## Uniaxial stress of Si7Ge (Pm) as a function of strain along [001] under uniaxial stress

For Si7Ge (Pm), the strain along [001] under uniaxial stress is sought at which the uniaxial stress equals -1.86 GPa within 0.30 GPa. All runs use Tersoff in LAMMPS 22 Jul 2025. Of all possible settings, only -2.4, -1.2, +1.2 and +2.4 % are covered by calculations.

A first calculation at +1.2 % returns 1.69 GPa. So far the result is too high, and more stretching needs more tensile stress. The search therefore moves to -2.4 %, which gives -3.35 GPa.

A straight line through the last two runs reaches the target at about -1.3 %. The nearest available setting is -1.2 %, which gives -1.68 GPa. The search is complete after three runs, since the result lies within the tolerance.